For Si2Ge (C2/m), we look for the strain along [100] under uniaxial stress giving a volume per atom of 21.438 Å³, accepting results within 0.020 Å³. The calculations use MACE-MPA-0 in MACE 0.3.16. No intermediate settings are available, as runs are limited to 0, +1.2, +2.4 and +3.6 %.

A first calculation at +3.6 % returns 21.731 Å³. At this point the result is too high. It is known that stretching a crystal usually gives it more volume, so the search moves to +2.4 %, obtaining 21.583 Å³.

Drawing a straight line through the two most recent points suggests about +1.2 %. The closest setting that can be used is +1.2 %, yielding 21.438 Å³. As this falls within the tolerance, the search is complete after three runs.